# Finding a crystal with a set band gap among crystals of three elements

The target is a band gap of 0.648 eV, within 0.030 eV. The candidates are 12 crystals of three elements. Each run uses WC in PySCF on one candidate. The crystal structures had been relaxed with PBE+D3(BJ) before these calculations. The table below lists the known mean atomic mass of each candidate.

| candidate | structure | mean atomic mass (u) |
|---|---|---|
| TaBiSe4 | P-6m2 | 117.6 |
| PtSnSe4 | P2/m | 104.9 |
| Hf5Se8S2 | P3m1 | 105.9 |
| WMoTe4 | P-6m2 | 131.7 |
| MoSeS | Pc | 69.0 |
| MoSeS | R3m | 69.0 |
| WTeS | P6_3mc | 114.5 |
| BiSbSe4 | P-6m2 | 107.8 |
| WMoSe4 | P-6m2 | 99.3 |
| W4Se3S5 | P3m1 | 94.4 |
| PtSnS4 | P2/m | 73.7 |
| Hf5Se8S2 | P-3m1 | 105.9 |

The choice of candidates is guided by earlier results. For crystals of three elements, those with a higher mean atomic mass mostly have a smaller band gap.

A first calculation for PtSnSe4 yields a band gap of 0.000 eV. The target is higher than this. A lower mean atomic mass is needed. MoSeS (R3m), with 69.0 u, yields 0.644 eV. The target of 0.648 eV is reached within the tolerance. This crystal is the answer, found after two runs.